Question: at which biaxial strain in the (0001) plane does the band gap of SnC (P6_3mc) reach 1.375 eV, within 0.030 eV? I answer it with HSEsol calculations in VASP 6.6.1. The structures were relaxed beforehand with PBE, not with the method used here. Runs are possible at 0, +1.2, +2.4 and +3.6 % only, so I have to work with those points.

At 0 % the first run gives 1.528 eV.

Result of the first run too high, and that run used the extreme setting at its end of the range. So I can only move one way. +2.4 % gives 1.203 eV.

A straight line through the last two runs reaches the target at about +1.1 %. The nearest available setting is +1.2 %, which gives 1.395 eV.

The result matches the target of 1.375 eV closely enough, so I end the search.

I list the runs above again in the table, in the order in which they were made.

<table>
<tr><th>strain (%)</th><th>band gap (eV)</th></tr>
<tr><td>0</td><td>1.528</td></tr>
<tr><td>2.4</td><td>1.203</td></tr>
<tr><td>1.2</td><td>1.395</td></tr>
</table>